To find which of 13 films with (110) faces that contain nitrogen has a minimum direct gap of 1.26 eV within 0.10 eV, we run PBEsol calculations in VASP, one candidate at a time.

Each candidate's mean nearest-neighbour distance has been calculated before, and the values are gathered here.

```
candidate,crystal structure,film,mean nearest-neighbour distance (Å)
Al5Ga2N7(110),–,"11 Å, Ga at the surface",1.8714
GaAlN2(110),P4/mmm,4.1 Å,2.0326
Li4PC2N3(110),Amm2,8.0 Å,1.5901
InAlN2(110),I-42d,6.6 Å,1.9019
LiZnN(110),half-Heusler,5.2 Å,2.0337
Sc2Ga3N5(110),–,"8 Å, Sc at the surface",2.0680
GaIn2N3(110),–,"11 Å, Ga at the surface",2.0348
Sc3Ga2N5(110),I4/mmm,6.6 Å,2.1200
Si2N2O(110),Cmc2_1,9.4 Å,1.6558
Sc3AlInN5(110),I4mm,4.4 Å,2.0842
Al5B2N7(110),–,"11 Å, B at the surface",1.7421
Sc2GaN3(110),I4/mmm,6.6 Å,2.1222
B3P2N(110),–,"10 Å, N at the surface",1.7658
```

Earlier results for films with (110) faces that contain nitrogen show that those with a larger mean nearest-neighbour distance mostly have a smaller minimum direct gap, which helps guide the choice here.

First up is GaAlN2(110), which gives 2.04 eV. With the result above the target, we try Sc2GaN3(110), whose mean nearest-neighbour distance of 2.1222 Å is larger. Its result is 1.24 eV. It therefore matches the target of 1.26 eV, and the search is complete.